The question is at which pressure the mean nearest-neighbour distance of ZrSi3O8 (R3m) reaches 1.6427 Å, within 0.0004 Å. Calculations with PBE in VASP are used to answer it. No settings other than 0, 0.5, 1, 1.5 and 2 GPa can be run.

The initial run is made at 0 GPa and gives 1.6477 Å.
The value so far is too high. It is known that pressure usually brings the atoms closer together. The next run therefore uses 0.5 GPa, which gives 1.6456 Å.
A straight line through the last two runs reaches the target at about 1.19 GPa. The nearest available setting is 1 GPa, which gives 1.6436 Å.
The direction was correct, but the step was too short. The search continues at 1.5 GPa, which yields 1.6416 Å.
Between 1 GPa and 1.5 GPa there is no further setting to try. The target of 1.6427 Å lies between their results, yet both miss the tolerance. The nearer result, 1.6436 Å, belongs to 1 GPa. A linear estimate puts the crossing at about 1.22 GPa.